Using PET-OMat-S as run in UPET 0.3.1, calculations are performed for Ti2N (I4_1/amd) at several values of the biaxial strain in the (001) plane until its density lies within 0.01 g/cm³ of 4.68 g/cm³. The calculations are possible at the settings -1, 0, +1 and +2 % and at no others.

The first calculation, at 0 %, gives 4.75 g/cm³. So far the value is too high. Since stretching a crystal usually lowers its density, the next setting should lie on the side that corrects this, and +1 % was chosen. It gave 4.69 g/cm³. This is close enough to the target to end the search, which took two runs in total.